## How to pick, from crystals that contain nitrogen, a crystal with a given density

Suppose we need a crystal with a density of 5.85 g/cm³, within 0.30 g/cm³, and we have 15 crystals that contain nitrogen to choose from. The density is calculated with AM05 in SIESTA 5.4.2, one candidate at a time. The following table lists the candidates together with their mean atomic mass, which is already known.

```
candidate    structure  mean atomic mass (u)
AlGa2N3             R3                  34.7
AlN        zinc blende                  20.5
TaN              P-62m                  97.5
Al2InN3          I-4m2                  35.1
NbMoN2            P3m1                  54.2
InNi3N           Pm-3m                  61.0
Sc6In2CN         Fm-3m                  52.5
YGaN2             R-3m                  46.7
ZrHfCN           P-6m2                  73.9
AlN          NiAs type                  20.5
Rb2S3N2O3           Pm                  34.3
ZnGeN2          Pna2_1                  41.5
ZnGeN2          Pmc2_1                  41.5
MgGeN2             R3m                  31.2
VN             WC type                  32.5
```

Earlier results for crystals that contain nitrogen show that those with a higher mean atomic mass mostly have a higher density as well, and we can use this to guide our choice.

1. To get started, we calculate AlN (zinc blende) and obtain 3.23 g/cm³.
2. Since the result is too low, the next candidate should have a higher mean atomic mass. Al2InN3, at 35.1 u, gives 4.83 g/cm³.
3. Estimate by straight line: mean atomic mass ≈ 44.4 u. Next YGaN2 (46.7 u): 6.51 g/cm³.
4. Since the result is too high, the next candidate should have a lower mean atomic mass. ZnGeN2 (Pna2_1), at 41.5 u, gives 6.03 g/cm³.

So this is the crystal we were looking for, with a result close enough to 5.85 g/cm³. The search took four runs.